At which share of Sb replaced by P does the entropy at 298 K of GaSb (zinc blende) reach 33.3 J/(K·mol of atoms), to within 0.6 J/(K·mol of atoms)? Calculations with PET-OMAD-S in UPET 0.3.1 answer the question. The available runs cover 0, 25, 50, 75 and 100 % and nothing in between.

The first run, at 25 %, gives 36.2 J/(K·mol of atoms).

To see which way the value moves after a first result that is too high, we add a run at 75 % and obtain 29.9 J/(K·mol of atoms).

A linear estimate based on the last two runs lands at about 48 %, so the next run uses 50 %, the nearest available setting. It gives 32.9 J/(K·mol of atoms).

This lies close enough to the target to end the search.